## NbSiAs (P4/nmm): finding the pressure that gives a chosen lattice parameter c

This section determines the pressure at which NbSiAs (P4/nmm) attains a lattice parameter c of 7.831 Å, with a tolerance of 0.006 Å. All runs use PBEsol in VASP. Only the settings 0, 2, 4 and 6 GPa can be computed.

At 0 GPa, the calculation yields 7.875 Å. The value so far is too high. It is known that pressure usually shortens the lattice parameters. The next setting is therefore 2 GPa, on the side this points to. It gives 7.846 Å. The target is still ahead. The next setting, 6 GPa, gives 7.792 Å. A linear estimate from the last two runs puts the target near 3.1 GPa. We run at 4 GPa, the closest available setting, and obtain 7.818 Å. The results for 2 GPa and 4 GPa enclose the target of 7.831 Å. These two settings are adjacent among those available. Neither is close enough to the target. The better of the pair is 4 GPa, at 7.818 Å. A straight line through both results crosses the target at roughly 3.1 GPa.